Our task is to find, among 10 crystals of space group Pnma, a crystal whose minimum direct gap is 3.017 eV, within 0.100 eV. We use PBE+D3(BJ) in CP2K 2026.2 and calculate one candidate after another. A different method, PBEsol, was used earlier to relax the crystal structures. The table below lists the mean atomic mass of each candidate, which we already know.

```
candidate  mean atomic mass (u)
CsCNO                      43.7
CsCSN                      47.7
Li2HIO                     31.6
CuSbS2                     62.4
CsTeCN                     71.6
MgSiO3                     20.1
Ag2HIO                     71.9
Cu2HIO                     54.2
CsSeCN                     59.5
Na2HIO                     38.0
```

Here is a helpful pattern from earlier results: among crystals of space group Pnma, the minimum direct gap mostly falls as the mean atomic mass rises. So we let the mean atomic mass guide our choice.

First we calculate Na2HIO and get a minimum direct gap of 3.456 eV. The value is above the target. We move to a higher mean atomic mass and pick CsCNO, with 43.7 u, which gives 4.571 eV. The value for CsCNO went the wrong way, even though its mean atomic mass suggested otherwise. So the mean atomic mass is not all that counts, and we continue. To bring the value down, we go to a crystal with a higher mean atomic mass: CsSeCN, at 59.5 u. This gives 3.787 eV. To bring the value down, we go to a crystal with a higher mean atomic mass: CsTeCN, at 71.6 u. This gives 3.066 eV. We have found our crystal, so the search is finished.